At what uniaxial strain along z does the pressure of BP (zinc blende) come to 5.3 GPa, within a tolerance of 0.2 GPa? This is settled by calculations at the r2SCAN level in the unnamed code. Calculations are, however, available only at -3, -2.5, -2, -1.5, -1 and -0.5 %, so the answer must be drawn from these settings alone.

The first run, at -0.5 %, gives 0.8 GPa. Because stretching a crystal lowers the pressure in it, a value that is too low indicates which side of the range to explore. The next run, at -1.5 %, yields 2.6 GPa. On a linear estimate, the target should be met at approximately -3.00 %. The closest setting on offer is -3 %, and there the result is 5.4 GPa. The target of 5.3 GPa is thereby met to within the tolerance, and the search stops here.